The aim here is to find the pressure at which MnCd2Rh (Heusler) has a lattice parameter a of 6.427 Å, give or take 0.007 Å, using calculations with SevenNet-0 in SevenNet. The choice is limited, as the calculations can be carried out only at 0, 1.5, 3, 4.5 and 6 GPa.

Starting at 0 GPa, we obtain 6.523 Å. At this point the value is too high. It is well established that pressure usually shortens the lattice parameters, so 1.5 GPa is the sensible next step. It gives 6.488 Å. A straight line through the last two runs reaches the target at about 4.1 GPa. The nearest available setting is 4.5 GPa, which gives 6.423 Å. This falls within the tolerance of the target, and the search ends after three runs.

The full sequence of calculations, as described above, is set out in the table below.

```
pressure (GPa)  a (Å)
0               6.523
1.5             6.488
4.5             6.423
```